## Search among crystals of three elements for a crystal with a prescribed maximum zone-centre phonon frequency without LO shift

The question addressed was which of 11 crystals of three elements attains a maximum zone-centre phonon frequency without LO shift of 1052.96 cm⁻¹, within 30.00 cm⁻¹. The maximum zone-centre phonon frequency without LO shift was calculated successively for single candidates, using PET-OMAD-S with UPET 0.3.1. The table below gives the mean nearest-neighbour distance of each candidate, as obtained in earlier calculations.

| candidate | mean nearest-neighbour distance (Å) |
|---|---|
| CaTiO3 (cubic perovskite) | 2.08 |
| InPt2As (Pmn2_1) | 2.57 |
| NbFeSb (half-Heusler) | 2.55 |
| In5As3P2 (R3m) | 2.58 |
| LiCdAg2 (Heusler) | 2.80 |
| HfInCu2 (Heusler) | 2.74 |
| Mg3VN3 (Cmcm) | 1.95 |
| Na3VTe4 (P-43m) | 2.72 |
| B3Bi3N8 (P-6) | 1.73 |
| InP2N3 (Cm) | 1.75 |
| Ti2SiGe (P2/m) | 2.60 |

In earlier results for crystals of three elements, candidates with a larger mean nearest-neighbour distance mostly showed a lower maximum zone-centre phonon frequency without LO shift. The search is directed accordingly.

A first calculation for InP2N3 gave 978.87 cm⁻¹. The value falls short of the target. Accordingly, B3Bi3N8, whose mean nearest-neighbour distance is smaller at 1.73 Å, was calculated next and yielded 1068.76 cm⁻¹. This crystal is therefore the one that was sought, and the search is ended.